Finding the share of Co replaced by In at which LiCoO2 (R-3m) attains a chosen maximum zone-centre vibration frequency

This section concerns the share of Co replaced by In needed for the maximum zone-centre vibration frequency of LiCoO2 (R-3m) to reach 552 cm⁻¹, within a tolerance of 8 cm⁻¹. I ran PBEsol calculations in VASP at successive settings. Calculations can be carried out only at the following settings: 0, 33.3, 66.7 and 100 %.

I began at 100 % and obtained 484 cm⁻¹. My first run, at an end of the range of settings, fell short of the target. With every remaining setting on one side of it, I continued with 66.7 % and obtained 536 cm⁻¹. I continued in the same direction to 0 %, as the last step had not gone far enough. This yielded 586 cm⁻¹. A linear estimate from the last two runs places the target near 45 %. I therefore ran at 33.3 %, the closest setting available, and obtained 577 cm⁻¹. For the adjacent settings 33.3 % and 66.7 %, the results enclose 552 cm⁻¹ but remain outside the tolerance. I found the closest agreement for 66.7 %, with 536 cm⁻¹. Linear interpolation between 33.3 % and 66.7 % suggests that the target corresponds to about 54 %.